# Finding the biaxial strain in the (010) plane at which AlGaSbP (Pmm2) reaches a given minimum optical phonon frequency

At which biaxial strain in the (010) plane does AlGaSbP (Pmm2) have a minimum optical phonon frequency of 71.32 cm⁻¹, within 0.50 cm⁻¹? The calculations below, done with PET-OMat-S+D3(BJ) in UPET, answer this. Runs are possible only at -2, -1, 0, +1 and +2 %.

Run one, at +2 %: 75.10 cm⁻¹.

With the first run at the limit of the range giving a value that was too high, every remaining setting lies on one side of it. Next in line was 0 %, which gave 71.47 cm⁻¹. This lies within the tolerance of the target, which ends the search.